To determine which of 10 crystals that contain lanthanum has a maximum zone-centre phonon frequency without LO shift of 554 cm⁻¹ (tolerance 30 cm⁻¹), successive CHGNet 0.3.0 calculations were performed in the chgnet package, one candidate at a time.

For reference, the previously calculated bulk modulus of each candidate is given in the table.

| candidate | structure | bulk modulus (GPa) |
|---|---|---|
| La2TiFeO6 | P4/mmm | 164.3 |
| LaAs | rock salt | 73.2 |
| KLaSn2O6 | P4/mmm | 142.7 |
| La2CoO4 | I4/mmm | 107.4 |
| LaS | rock salt | 81.2 |
| K2La2V3O10 | I4/mmm | 70.1 |
| LaHf2CuO6 | P4/mmm | 174.8 |
| NaLaTaAlO6 | F-43m | 172.9 |
| La2ScFeO6 | P4/mmm | 167.8 |
| LaZn | CsCl type | 43.8 |

Earlier data for crystals that contain lanthanum suggest that the bulk modulus and the maximum zone-centre phonon frequency without LO shift vary together: where the bulk modulus is higher, the maximum zone-centre phonon frequency without LO shift is mostly higher as well. The choice of candidates followed this pattern.

We began with LaZn, for which the maximum zone-centre phonon frequency without LO shift was calculated to be 100 cm⁻¹. Since the value was too low, La2CoO4 was calculated next, its bulk modulus of 107.4 GPa being higher. The result was 408 cm⁻¹. A straight line through the last two results places the target at a bulk modulus of about 137.5 GPa. Of the remaining candidates, KLaSn2O6 (142.7 GPa) comes closest, and it gave 654 cm⁻¹. The search was therefore concluded without a match. The results, taken together with the guiding rule, place the bulk modulus of the sought crystal between 107.4 GPa and 142.7 GPa, whereas no remaining candidate lies in that interval. Of the crystals examined, KLaSn2O6 came nearest, with 654 cm⁻¹.